The aim is to find, among 11 films with (010) faces, a crystal whose surface energy is 0.77 J/m² to within 0.09 J/m². Candidates are calculated one after another using r2SCAN in VASP 6.6.1. Earlier calculations provide the mean nearest-neighbour distance for every candidate, as given in the following table.

```
candidate        crystal structure    film  mean nearest-neighbour distance (Å)
Al4SbAs3(010)                   Cm   8.2 Å                                2.459
Ti2WMoC4(010)                 C2/m   7.6 Å                                2.084
MgPbS2(010)                   Pmmn  11.4 Å                                2.613
TiO2(010)                     Pbca  13.8 Å                                1.874
Ge6TeSe5(010)                   Cm  17.8 Å                                2.547
LuScAlN3(010)                 Imm2   6.8 Å                                2.154
AlIn2SbAs2(010)               Imm2   8.6 Å                                2.597
BaAg2SnS4(010)                I222   7.1 Å                                2.504
GeSnTe2(010)                    Cm  10.7 Å                                2.796
Si2GeC5(010)                    Cm   4.5 Å                                1.644
ZnWO4(010)                    P2/c  11.4 Å                                1.865
```

Previous calculations on films with (010) faces show that a lower surface energy is mostly found together with a larger mean nearest-neighbour distance. The next candidate is chosen with this in mind.

1. The first result, for TiO2(010), is 1.17 J/m².
2. The value lies above the target. Moving to a larger mean nearest-neighbour distance, the next choice is Ti2WMoC4(010) (mean nearest-neighbour distance: 2.084 Å), with the result 3.22 J/m².
3. The value for Ti2WMoC4(010) runs counter to the rule of thumb, moving away from the target. Mean nearest-neighbour distance is therefore not the sole guide, and further candidates are considered. Being too high, the last result points to a larger mean nearest-neighbour distance. GeSnTe2(010), with 2.796 Å, is calculated next and gives 0.30 J/m².
4. A linear estimate places the target at a mean nearest-neighbour distance of about 2.681 Å. The closest remaining choice, MgPbS2(010) with 2.613 Å, returns 0.14 J/m².
5. Against expectation, MgPbS2(010) gives a value further from the target. Mean nearest-neighbour distance evidently does not decide the outcome alone, and the search proceeds. Since the value falls short of the target, the next candidate has a smaller mean nearest-neighbour distance. This is Al4SbAs3(010) (2.459 Å), which yields 0.75 J/m².

This candidate satisfies the target within the tolerance, which completes the search after five runs.